Tuning the volume per atom of AlGa3O6 (Cm) by biaxial strain in the (001) plane

Question: at which biaxial strain in the (001) plane does the volume per atom of AlGa3O6 (Cm) come to 10.470 Å³, within 0.020 Å³? I answer it with PET-MAD-S 1.6 calculations in UPET 0.3.1. Runs are possible at 0, +1, +2 and +3 % only.

At +1 % the result is 10.328 Å³.

I need to correct a value that is too low. Given that stretching a crystal usually gives it more volume, the setting to try is +3 %. It yields 10.635 Å³.

From a straight line through the last two runs: about +1.9 %. Next run at +2 %, the closest I can use. Result: 10.479 Å³.

This result is within the tolerance, so no further runs are needed.

Below are all runs, in the order in which I ran them.

```json
[
  {"strain (%)": 1, "volume per atom (Å³)": 10.328},
  {"strain (%)": 3, "volume per atom (Å³)": 10.635},
  {"strain (%)": 2, "volume per atom (Å³)": 10.479}
]
```